### Search for the share of As replaced by P that gives AlGa4SbAs4 (Cm) the wanted lattice parameter a

For AlGa4SbAs4 (Cm), the share of As replaced by P was sought at which the calculated lattice parameter a equals 20.9572 Å within 0.0300 Å. All runs used PBEsol in the unnamed code. Runs are restricted to 0, 25, 50, 75 and 100 %.

A value of 21.1452 Å is obtained in the first run, at 0 %. Here the opening run sat at a limit of the range and came out too high. The search therefore turns to the remaining side, where 25 % gives 20.9713 Å. That is close enough to 20.9572 Å, and the search concludes after two runs.